Screening crystals with the cubic perovskite structure for a target formation energy

Task: find which of 9 crystals with the cubic perovskite structure has a formation energy of -3.30 eV/atom, within 0.08 eV/atom. Formation energy is calculated one candidate at a time with AM05 in SIESTA. The mean nearest-neighbour distance of each candidate is known from earlier calculations and is listed below.

| candidate | mean nearest-neighbour distance (Å) |
|---|---|
| PbZrO3 | 2.2496 |
| CaTiO3 | 2.0823 |
| CsSnI3 | 3.3480 |
| BaNbO3 | 2.2125 |
| PbTiO3 | 2.1308 |
| SnPbO3 | 2.2271 |
| LaAlO3 | 2.0479 |
| TiSnO3 | 2.1186 |
| CsGeI3 | 3.1959 |

In earlier results for crystals with the cubic perovskite structure, the mean nearest-neighbour distance and the formation energy mostly rise together. A candidate with a larger mean nearest-neighbour distance is therefore expected to have a higher formation energy.

First run: CsGeI3, giving -1.17 eV/atom. The value is too high. LaAlO3, whose mean nearest-neighbour distance is smaller at 2.0479 Å, gives -3.35 eV/atom. This is close enough to -3.30 eV/atom. The crystal sought has been found after two runs.